Matching a target maximum zone-centre phonon frequency without LO shift within crystals that contain cadmium

Which of 9 crystals that contain cadmium has a maximum zone-centre phonon frequency without LO shift of 171.8 cm⁻¹, within 6.0 cm⁻¹? The maximum zone-centre phonon frequency without LO shift is calculated with PBEsol in VASP 6.6.1, one candidate at a time.

Earlier calculations give the following values of mean nearest-neighbour distance for the candidates.

\begin{tabular}{lrr}
\hline
candidate & structure & mean nearest-neighbour distance (Å) \\
\hline
Mg2ZnCdO4 & Pm & 1.99 \\
Cd5Te4Se & I-4 & 2.73 \\
ZnCd2Hg2S5 & Imm2 & 2.47 \\
ZnCdSeS & Pmm2 & 2.42 \\
CdS & P6\_3mc & 2.53 \\
CdZnS2 & P6\_3mc & 2.37 \\
CdPb3Te2Se2 & R3m & 3.03 \\
ZnCd3S4 & P-4m2 & 2.46 \\
CdHgAsBr & R3m & 2.63 \\
\hline
\end{tabular}

For crystals that contain cadmium, earlier results suggest that a larger mean nearest-neighbour distance usually comes with a lower maximum zone-centre phonon frequency without LO shift, so the choice follows that trend.

We start with ZnCd3S4, which gives 303.0 cm⁻¹. The value is too high. Moving to a larger mean nearest-neighbour distance, we calculate Cd5Te4Se, whose mean nearest-neighbour distance is 2.73 Å, and obtain 175.6 cm⁻¹. Since this value is within the tolerance of the target, the crystal is the one sought, found after two runs.